The aim of this search is the biaxial strain in the (0001) plane that brings the strain normal to the plane of TiSi2C3 (P3m1) to 0.7 % within 0.1 %. All runs use PBEsol in GPAW. I can only run calculations at the following settings: -1.5, -0.75, +0.75 and +1.5 %.

At +1.5 % I get -0.7 %. The value so far was too low. Since a crystal that is stretched in a plane usually gets thinner across it, I moved to -0.75 %, on the side this points to, and obtained 0.3 %. On a linear estimate through the last two runs, the target lies at about -1.65 %. I used -1.5 %, the nearest available, and obtained 0.7 %. This meets the target within the tolerance, so I concluded the search after three runs.